The question is at which biaxial strain in the (001) plane the density of BaZn2 (Imma) reaches 5.23 g/cm³, within 0.01 g/cm³. I answer it with PBE calculations in VASP 6.6.1. The set of settings I can compute is fixed to -3, -2, -1 and 0 %, and no other setting can be checked.

My first calculation is at 0 %, with a result of 5.17 g/cm³. The result so far is too low. Since stretching a crystal usually lowers its density, I move to -1 %, which gives 5.19 g/cm³. A straight line through the last two runs reaches the target at about -3.0 %. The nearest available setting is -3 %, which gives 5.26 g/cm³. Drawing a straight line through the last two runs puts the target at roughly -2.1 %. I take -2 %, the nearest available, and get 5.22 g/cm³. With this the target is met, and I close the search after four runs.